Effect of isotropic strain on the band gap of GaCuSe2 (chalcopyrite), with a target value in view

I search for the isotropic strain that brings the band gap of GaCuSe2 (chalcopyrite) to 0.59 eV ± 0.02 eV, calculating with LDA in the unnamed code. The settings I can compute are limited to -3, -2.25, -1.5, -0.75 and 0 %.

I start at 0 % and obtain 0.17 eV.

My first run used the setting at one end of the range, and its result came out too low. That leaves only settings on one side, so I ran −0.75 % next, which gives 0.27 eV.

A linear estimate from the two latest runs gives about −3.15 %. The closest setting I can use is −3 %. It gives 0.60 eV.

That is within the tolerance, so the search ends here.